The task: find the biaxial strain in the (100) plane at which ZnSiO3 (Imm2) has a strain normal to the plane of −0.7 %, to within 0.1 %. We compute with MACE-MPA-0 in MACE. Only -2.4, -1.2, +1.2 and +2.4 % are available as settings for the runs.

We begin with +2.4 %. The result is −1.0 %.

We know that a crystal that is stretched in a plane usually gets thinner across it. With the current value too low, this points to −1.2 %, which yields 0.6 %.

A linear estimate puts the target at about +1.7 %. The closest available setting is +1.2 %, which yields −0.5 %.

We find no setting that satisfies the tolerance. The target −0.7 % falls between the results of the adjacent settings +1.2 % and +2.4 %. The nearer one is +1.2 %, at −0.5 %, and a straight line through both results crosses the target at about +1.7 %.